In this exercise, the bulk modulus of 14 crystals that contain lanthanum is calculated one candidate at a time, using MACE-MPA-0 in MACE 0.3.16, until one comes within 5.00 GPa of 53.27 GPa. The following table gives the formation energy for each candidate, as found in earlier calculations.

| candidate | formation energy (eV/atom) |
|---|---|
| La4Al3GaO12 (R-3) | -3.3053 |
| La6LuYO12 (R-3) | -3.6532 |
| La2MgZrO6 (P2_1/c) | -3.4503 |
| CsLaNi4As4 (C2/m) | -0.4884 |
| LiLaCdP2 (Pmmm) | -0.7425 |
| LaLuCu2Te2O2 (P4mm) | -1.9012 |
| LaLuSc2Al4O12 (C2/m) | -3.3559 |
| La2GaCu (P4/mmm) | -0.3614 |
| La2AlGaO6 (R-3) | -3.1493 |
| BaSrLaRuO6 (R3) | -2.5109 |
| LaGdSO2 (P3m1) | -3.2638 |
| KLaZnH6 (P3m1) | -0.3160 |
| LaSn3 (Cu3Au type) | -0.5861 |
| LaLuB8 (Pmc2_1) | -0.5658 |

To guide the choice, we rely on earlier results for crystals that contain lanthanum: where the formation energy is higher, the bulk modulus is mostly lower. First, La2MgZrO6 is calculated, giving a bulk modulus of 135.14 GPa. This is too high, so the next candidate should have a higher formation energy: LaLuCu2Te2O2, with -1.9012 eV/atom. It gives 70.11 GPa. The value lies above the target, and the next choice is therefore LaSn3, with a higher formation energy of -0.5861 eV/atom. Its result is 51.64 GPa. This crystal meets the requirement, so no further candidates need to be checked.